The question here is at which biaxial strain in the (010) plane the strain normal to the plane of Nb2O5 (Pmm2) reaches 0.295 %, within 0.060 %. We answer it with PBEsol calculations in VASP. Runs can be done at -1, -0.5, +0.5 and +1 %, but not at any setting in between or beyond.

A first calculation at +0.5 % yields -0.319 %. So far the value is too low. Since a crystal that is stretched in a plane usually gets thinner across it, the next setting to try is -0.5 %, which gives 0.326 %. That meets the target of 0.295 %. The search is complete after two runs.